**Selecting one of the crystals of space group Pm by its volume per atom**

The question here is which of 11 crystals of space group Pm has a volume per atom of 34.6 Å³, to within 0.9 Å³. I calculated the volume per atom of the candidates one after another with HSE06, using the unnamed plane-wave code.

The following table lists the mean atomic mass, already known for every candidate.

| candidate | mean atomic mass (u) |
|---|---|
| HfTi2WSi4 | 71.30 |
| Mg2ZnNiO4 | 29.58 |
| Cs4Sn4Br5Cl7 | 82.71 |
| GdY3Sc4O12 | 39.79 |
| Ta2VCN2 | 75.48 |
| Mg5CdTe6 | 83.29 |
| MgCd5Te6 | 112.66 |
| MgZn3Se4 | 67.04 |
| AlGaCd2As2S2 | 66.94 |
| Si3Ge2SnN8 | 32.88 |
| InCuSeS | 72.35 |

The choice of candidates was guided by earlier results for crystals of space group Pm, in which a higher mean atomic mass was mostly accompanied by a larger volume per atom.

I began with Mg2ZnNiO4 and found a volume per atom of 11.8 Å³.

That is too low. Moving to a higher mean atomic mass, I calculated Mg5CdTe6, whose mean atomic mass is 83.29 u, and found 34.0 Å³.

With 34.0 Å³, Mg5CdTe6 lies within the tolerance of the target. The search took two runs.